# The strain normal to the plane of LuV4AgO12 (P-1) as a function of biaxial strain in the (001) plane

In this example, runs with PBEsol in the unnamed code are made at different settings of biaxial strain in the (001) plane until the strain normal to the plane of LuV4AgO12 (P-1) lies within 0.1 % of 0.6 %. The admissible settings are -1, -0.5, +0.5 and +1 %, and no values between them are computed.

We begin at +0.5 %, which yields -0.3 %. The value so far is too low. Since a crystal that is stretched in a plane usually gets thinner across it, the next setting is -1 %, which gives 0.6 %. Since this value is within the tolerance, no further run is needed. In total, the search took two runs.